For Al4SbAs2P (Pmm2), the aim is a band gap of 0.720 eV within 0.008 eV. The biaxial strain in the (001) plane is varied, and each setting is calculated with LDA in GPAW 26.7.0. Structural relaxation had been done separately, with PBEsol, prior to the calculations reported here. The available settings for this search are 0, +1, +2 and +3 %, so the answer has to be taken from these alone.

The first run, at +2 %, gives 0.701 eV. The first value is too low. A run at +1 % is needed to establish the direction, and it gives 0.663 eV. Since the step increased the distance to the target, the next setting is +3 %, on the other side. It gives 0.740 eV. No setting among those available is within the tolerance. The results for the neighbouring settings +2 % and +3 % enclose the target of 0.720 eV, and the nearer one is +2 % with 0.701 eV. If the result varies linearly between them, the target corresponds to about +2.5 %.